# Determination of the biaxial strain in the (0001) plane that yields a prescribed volume per atom in Si2GeSnC2 (P3m1)

Calculations with PBEsol in GPAW are used to find the biaxial strain in the (0001) plane for which Si2GeSnC2 (P3m1) attains a volume per atom of 15.85 Å³, to within 0.03 Å³. The settings considered here are restricted to 0, +0.75, +1.5 and +2.25 %.

At +0.75 %, a value of 15.68 Å³ is obtained. It is known that stretching a crystal usually gives it more volume. With the current value too low, the calculation was therefore repeated at +2.25 %, which yielded 16.07 Å³. A linear estimate from the last two runs places the target near +1.40 %. The closest setting available is +1.5 %, and it yields 15.87 Å³. The target is thus reached within the tolerance, and the search was completed after three runs.